# Biaxial strain in the (100) plane as a means to set the mean nearest-neighbour distance of NiPtSiGe (Pm)

PET-OMat-S calculations with UPET locate the biaxial strain in the (100) plane giving NiPtSiGe (Pm) a mean nearest-neighbour distance of 2.3759 Å (tolerance 0.0009 Å). Calculations are available only at 0, +1, +2 and +3 %.

The run at +3 % returns 2.3933 Å. The current value is too high, and stretching a crystal usually moves its atoms apart. The search therefore moves to +1 %, with 2.3807 Å.

Linear estimation puts the target at about +0.2 %. The nearest setting available is 0 %, giving 2.3753 Å. This is within tolerance of the target, and no further runs are needed.